## Finding the biaxial strain in the (001) plane at which ZrHfO4 (P-4m2) reaches a target maximum zone-centre phonon frequency without LO shift

Calculations with PBEsol in VASP 6.6.1 are used to locate the biaxial strain in the (001) plane at which ZrHfO4 (P-4m2) has a maximum zone-centre phonon frequency without LO shift of 643 cm⁻¹, within 2 cm⁻¹. Calculations are available only at -1.2, 0, +1.2 and +2.4 %.

At 0 %, the starting point, the value is 656 cm⁻¹. A value above the target after one run leaves the direction open, so the next run is placed at +1.2 %. The result is 644 cm⁻¹. This meets the target 643 cm⁻¹ within the tolerance, and no further run is needed.